## Screening crystals of four elements by elastic constant C11

Our aim is a crystal with an elastic constant C11 of 115.4 GPa, within 10.0 GPa, among 15 crystals of four elements. We calculate candidates one after the other with PET-OMat-S in UPET. The candidates and their volumes per atom, known from earlier calculations, appear in the table.

```json
[
  {"candidate": "Ga3InAs2N2", "structure": "P3m1", "volume per atom (Å³)": 18.338},
  {"candidate": "AlIn6Sb5As2", "structure": "R3m", "volume per atom (Å³)": 33.581},
  {"candidate": "VCrCl2F6", "structure": "Fm-3m", "volume per atom (Å³)": 13.243},
  {"candidate": "GaCu4AsO8", "structure": "I-4m2", "volume per atom (Å³)": 11.604},
  {"candidate": "Mg2Zn2TeS3", "structure": "P3m1", "volume per atom (Å³)": 23.967},
  {"candidate": "ZnFeCoSi", "structure": "F-43m", "volume per atom (Å³)": 12.062},
  {"candidate": "Ti2Al3PtRu4", "structure": "R3m", "volume per atom (Å³)": 14.113},
  {"candidate": "TaNbVN3", "structure": "P-6", "volume per atom (Å³)": 10.909},
  {"candidate": "Fe2Co4GePb", "structure": "P4/mmm", "volume per atom (Å³)": 12.897},
  {"candidate": "Ga2InSbP2", "structure": "I-4m2", "volume per atom (Å³)": 25.653},
  {"candidate": "Mn6AlBSb", "structure": "P-6", "volume per atom (Å³)": 12.721},
  {"candidate": "Al2InB2N5", "structure": "R3m", "volume per atom (Å³)": 9.730},
  {"candidate": "Ca2TaVO6", "structure": "P4/mmm", "volume per atom (Å³)": 12.549},
  {"candidate": "Mn2NiAuBi2", "structure": "R3m", "volume per atom (Å³)": 21.431},
  {"candidate": "Fe5Co2PdPt2", "structure": "P4/mmm", "volume per atom (Å³)": 12.962}
]
```

Earlier results for crystals of four elements show that those with a larger volume per atom mostly have a lower elastic constant C11, and this guides the choice.

Our first calculation, for TaNbVN3, yields an elastic constant C11 of 447.2 GPa.

The result is too high, so we move to a crystal with a larger volume per atom: AlIn6Sb5As2, with 33.581 Å³. It gives 70.7 GPa.

We are below the target and move to a smaller volume per atom: Ga2InSbP2, at 25.653 Å³, yields 107.7 GPa.

This crystal is the one the search looks for, so it ends here.